This memo tracks a search: for TaNbC2 (R-3m), what biaxial strain in the (0001) plane brings the Fermi velocity to 7.246 ×10⁵ m/s within 0.010 ×10⁵ m/s? Each run uses PBE in GPAW 26.7.0. Structural relaxation was done separately and earlier, with PBEsol. For this study, runs are limited to 0, +1.2, +2.4 and +3.6 %, with nothing in between.

We start at +3.6 % and get 7.214 ×10⁵ m/s. Too low at the very first setting, which was already at the edge of the range. So the search can only continue on one side, and +1.2 % is the next stop. It returns 7.345 ×10⁵ m/s. Since +1.2 % and +3.6 % bracket the target, we try +2.4 %, which sits between them, and get 7.240 ×10⁵ m/s. That is inside the tolerance, so the search stops here after three runs.

The table below lists every run from this memo in the order it was carried out.

| strain (%) | mean Fermi velocity (×10⁵ m/s) |
|---|---|
| 3.6 | 7.214 |
| 1.2 | 7.345 |
| 2.4 | 7.240 |